At which share of Cu replaced by Ag does the lattice parameter c of AlCu5 (P2/m) reach 6.4661 Å, within 0.0400 Å? Calculations with PBE in VASP answer this. Runs are possible only at 0, 20, 60, 80 and 100 %.

At 0 %, the first run gives 6.3228 Å. Too low: that was the outcome of the first run, made at the end of the available range. With the search now confined to one side, 20 % is tried next and gives 6.4737 Å. The target of 6.4661 Å is met within the tolerance, and the search is complete after two runs.